Search over pressure for a target mean nearest-neighbour distance of InCuSn (I4mm)

For InCuSn (I4mm), I searched for the pressure that brings the mean nearest-neighbour distance to 2.860 Å ± 0.002 Å. All runs used PBE in VASP 6.6.1. In this setup, runs are possible only at 0, 1, 2 and 3 GPa.

I began with a run at 0 GPa, which gave 2.883 Å.
So far the result is too high. It is known that pressure usually brings the atoms closer together. On that basis I continued with 2 GPa, which gave 2.860 Å.
The result lies within the tolerance of the target, so no further runs are needed.